This search looks among 10 crystals of three elements for one with a minimum direct gap of 1.7 eV, within 0.2 eV. Candidates are calculated one by one with HSE06@PBE in GPAW. All structures come from an earlier relaxation with PBE.

The following table lists the candidates with their mean atomic mass, known beforehand.

| candidate | structure | mean atomic mass (u) |
|---|---|---|
| SnPbTe2 | P4/mmm | 145.28 |
| SrSnSe3 | Pnma | 88.65 |
| Si3SnO8 | P2/m | 27.58 |
| ZnCd2Te3 | I-4m2 | 112.17 |
| Li6Br3N | C2/m | 29.54 |
| GaAl3N4 | Cm | 25.84 |
| YTaO4 | P2/c | 55.64 |
| LiTaO3 | R-3 | 47.18 |
| CsSrI3 | cubic perovskite | 120.25 |
| InAlN2 | Pna2_1 | 42.45 |

For crystals of three elements, earlier results link the mean atomic mass and the minimum direct gap. A higher mean atomic mass mostly means a smaller minimum direct gap. The choice of candidates follows this rule. For YTaO4, the first candidate, the calculated minimum direct gap is 6.3 eV. Since the value is too high, we move to a higher mean atomic mass. The candidate is SnPbTe2 (145.28 u), which gives 0.4 eV. Joining the last two results by a straight line points to a mean atomic mass near 125.53 u. CsSrI3 is nearest among those left, with 120.25 u, and gives 4.7 eV. This search closes without a result. The target is 1.7 eV. The results so far place the wanted mean atomic mass between 120.25 u and 145.28 u. No untried candidate has a value there. The best result was 0.4 eV, for SnPbTe2.